The aim was to find, among 9 crystals that contain arsenic, a crystal whose density is 4.83 g/cm³ to within 0.08 g/cm³. Each candidate was calculated separately using r2SCAN+rVV10 in VASP 6.6.1.

The mean atomic mass is already known for all candidates:

| candidate | mean atomic mass (u) |
|---|---|
| InB3As2N2 (P3m1) | 41 |
| BaRu2As2 (I4/mmm) | 98 |
| ScAlAs2 (P4/mmm) | 55 |
| GaBAs2 (P-6m2) | 58 |
| GaInAsP (Pmm2) | 73 |
| AlGaIn2As4 (P-42m) | 78 |
| Ge2As2Te5 (P-3m1) | 104 |
| AlBAsN (Cm) | 32 |
| Ga2SbAs (P-4m2) | 84 |

Among crystals that contain arsenic, a higher mean atomic mass has generally gone together with a higher density in earlier results. The selection here is guided accordingly. The calculation for Ga2SbAs, the first candidate, gives 5.48 g/cm³. The value is too high. Moving to a lower mean atomic mass, the next candidate was GaInAsP, with 73 u, and it gave 5.04 g/cm³. Since the result is above the target, I chose a crystal with a lower mean atomic mass, namely GaBAs2 (58 u), which gave 4.19 g/cm³. After three runs, the search has not found a suitable crystal. The results and the guiding rule place the wanted mean atomic mass between 58 u and 73 u, yet no candidate left to try lies in that interval. The nearest value came from GaInAsP, with 5.04 g/cm³.